The task: find the shear strain between [001] and [110] at which Mg2Si (antifluorite) has a mean nearest-neighbour distance of 2.7028 Å, within 0.0020 Å. We use LAK in VASP 6.6.1 for each run. Pick from 0, +1.5, +3 and +4.5 %. Those are the only settings we can run.

The first try is at 0 %, and it gives 2.7342 Å. Since the first setting was at the end of the list and gave a value that is too high, the remaining settings all lie on one side. We take +3 %. The result is 2.7024 Å. Good, that is within the tolerance. No more runs are needed.